Determination of the biaxial strain in the (001) plane that sets the volume per atom of Al2Os (I4/mmm)

Calculations with PBEsol in the unnamed code determine which biaxial strain in the (001) plane brings the volume per atom of Al2Os (I4/mmm) to 13.856 Å³, within 0.030 Å³. Only the settings -1.6, -0.8, 0, +0.8 and +1.6 % are accessible to the calculations.

At 0 %, the first calculation yields 13.770 Å³. The current value is too low. Since stretching a crystal usually gives it more volume, the next run moves to +0.8 %, which gives 13.916 Å³. The target of 13.856 Å³ lies between the results for 0 % and +0.8 %, two neighbouring settings, but neither result is within the tolerance. The search ends without a match. The closest result is 13.916 Å³, from +0.8 %. A straight line between the two results reaches 13.856 Å³ at about +0.47 %.